We sought, among 13 crystals with the wurtzite structure, a crystal with a minimum direct gap of 0.51 eV, within 0.10 eV. The minimum direct gap was calculated for one candidate at a time with PBE in Elk. The crystal structures had previously been relaxed with r2SCAN.

For all candidates, the mean atomic mass is available beforehand, as listed below.

```
candidate,mean atomic mass (u)
ZnS,49
ZnO,41
CdSe,96
AlP,29
BAs,43
SiC,20
AlN,20
BN,12
BP,21
SiGe,50
ZnTe,96
GaN,42
GaP,50
```

The choice of the next candidate draws on earlier results for crystals with the wurtzite structure, in which a higher mean atomic mass was mostly accompanied by a smaller minimum direct gap.

Starting with ZnS, the calculated minimum direct gap is 2.21 eV.

Being above the target, this result points to a higher mean atomic mass. SiGe, with 50 u, was therefore calculated next and gives 0.48 eV.

The search thus ends with this crystal, whose value agrees with the target of 0.51 eV within the tolerance.